The question was at which pressure the volume per atom of MgZnSe2 (R3m) reaches 23.265 Å³, within 0.100 Å³. We answered it with r2SCAN calculations in VASP 6.6.1. Only the settings 0, 1.5, 3, 4.5 and 6 GPa were available for the runs.

The first run, at 0 GPa, gave 24.443 Å³.
Because pressure lowers the volume per atom and the last result was too high, the next setting followed directly: 3 GPa. Its run gave 23.287 Å³.
With that, the target was met and the search was closed.